Using UPET with PET-MAD-S 1.6, we calculate the maximum zone-centre phonon frequency without LO shift of 12 crystals of space group P2_13, one at a time, until one reaches 142.05 cm⁻¹ within 10.00 cm⁻¹.

For each candidate, the bulk modulus is already known from earlier calculations:

| candidate | bulk modulus (GPa) |
|---|---|
| PtSbAs | 112 |
| RuGe | 151 |
| BaPtPb | 45 |
| PdSi | 148 |
| BaPtSn | 59 |
| NiSi | 164 |
| RuSi | 162 |
| OsPb | 132 |
| IrSi | 213 |
| CoSi | 213 |
| FeSi | 216 |
| AlRu | 186 |

We are guided by a trend from earlier results for crystals of space group P2_13: a higher bulk modulus mostly comes with a higher maximum zone-centre phonon frequency without LO shift.

The first candidate is RuSi, with a maximum zone-centre phonon frequency without LO shift of 402.93 cm⁻¹.

The result is above the target. Next is BaPtPb, with a lower bulk modulus of 45 GPa, giving 147.80 cm⁻¹.

With this result the crystal meets the target of 142.05 cm⁻¹, and we stop after two runs.